Tuning the volume per atom of W2Mo2Se5S3 (P3m1) through the pressure

To find the pressure at which W2Mo2Se5S3 (P3m1) attains a volume per atom of 18.25 Å³, within 0.09 Å³, we performed a series of PBE+D3(BJ) calculations with the unnamed plane-wave code. Since runs are possible only at 0, 2, 4, 6 and 8 GPa, the answer is restricted to these values.

The first calculation, at 0 GPa, gives 18.82 Å³.

It is known that pressure lowers the volume per atom. As the current result was too high, this pointed to 4 GPa as the next setting, and the run there gave 17.73 Å³.

Drawing a straight line through the last two points suggests that the target is reached at roughly 2.1 GPa. At the nearest available setting, 2 GPa, the calculation yields 18.20 Å³.

This value lies within the tolerance, so the search was complete after three runs.